We seek the biaxial strain in the (001) plane at which ZrHfN (Pm) has a density of 9.940 g/cm³, to within 0.010 g/cm³. The density is calculated with r2SCAN using VASP 6.6.1. Consider only -1.5, -0.75, 0, +0.75 and +1.5 %, since runs at any other setting are not possible here.

The run at -0.75 % returns 10.092 g/cm³. With the value too high, the next setting is chosen on the side indicated by the fact that stretching a crystal usually lowers its density. This is +0.75 %, and the result is 9.936 g/cm³. This meets the target of 9.940 g/cm³ within the tolerance. The search ends after two runs.